Identifying a crystal with a specified Young's modulus among crystals of two elements

We looked for a Young's modulus of 69.0 GPa, within 4.0 GPa, among 13 crystals of two elements. One candidate at a time was calculated with revPBE in GPAW.

For each candidate, the volume per atom has been calculated previously. The values are collected below.

| candidate | structure | volume per atom (Å³) |
|---|---|---|
| GaAs | zinc blende | 24.5 |
| AlSb | wurtzite | 30.6 |
| ZnO | rock salt | 10.4 |
| PbTe | rock salt | 36.2 |
| SiGe | wurtzite | 22.4 |
| SiGe | zinc blende | 22.4 |
| ScBi | rock salt | 28.0 |
| Mg2Pt | antifluorite | 21.1 |
| TiCo | CsCl type | 13.6 |
| Si5Ge3 | P-43m | 22.0 |
| Si3Ge | P-4m2 | 21.6 |
| ScSb | rock salt | 26.0 |
| MgO | wurtzite | 12.5 |

Among crystals of two elements, a larger volume per atom mostly goes with a lower Young's modulus, according to earlier results. We use this to guide the search.

We started with MgO, which gave 123.7 GPa. The value was too high. The next candidate, SiGe (wurtzite), has a larger volume per atom of 22.4 Å³, and it gave 129.9 GPa. For SiGe (wurtzite), the result went in the wrong direction. The volume per atom alone therefore does not settle the outcome. Since the value was above the target, we chose a crystal with a larger volume per atom. The choice was AlSb, at 30.6 Å³, which gave 70.8 GPa. The search ended with AlSb, which gave 70.8 GPa and met the target of 69.0 GPa.